Screening crystals of space group Fm-3m that contain oxygen for a target maximum zone-centre phonon frequency without LO shift

This search covers 11 crystals of space group Fm-3m that contain oxygen. The target is a maximum zone-centre phonon frequency without LO shift of 759.0 cm⁻¹, within 7.0 cm⁻¹. PBEsol calculations in VASP are run for one candidate at a time.

The candidates and their bulk moduli, known from earlier calculations, are shown in the table below.

```
candidate  bulk modulus (GPa)
Ba6GeO8                 82.56
BaSrZr2O6              164.15
Ba2NbAlO6              173.71
K2NbBiO6               147.57
BaSrHf2O6              175.13
Ba2ZrSnO6              158.31
BaSrTi2O6              181.71
Ba2ZnMoO6              142.04
Rb2NbBiO6              142.41
Ba2NaBrO6               90.34
CaTi2SnO6              190.42
```

Earlier results indicate a rule for crystals of space group Fm-3m that contain oxygen. Those with a higher bulk modulus mostly show a higher maximum zone-centre phonon frequency without LO shift. The search relies on this rule.

1. The search begins with BaSrTi2O6, which gives a maximum zone-centre phonon frequency without LO shift of 780.6 cm⁻¹.
2. This is too high. A crystal with a lower bulk modulus is next: BaSrHf2O6, with 175.13 GPa. It gives 841.3 cm⁻¹.
3. The result for BaSrHf2O6 runs against the rule. Clearly bulk modulus is not the only factor. Over target, so lower bulk modulus next. Candidate K2NbBiO6, bulk modulus 147.57 GPa. Result: 801.4 cm⁻¹.
4. The value is above the target. The next candidate needs a lower bulk modulus. Rb2NbBiO6 has 142.41 GPa and gives 755.8 cm⁻¹.

This is the crystal that was looked for. No further candidates need to be checked.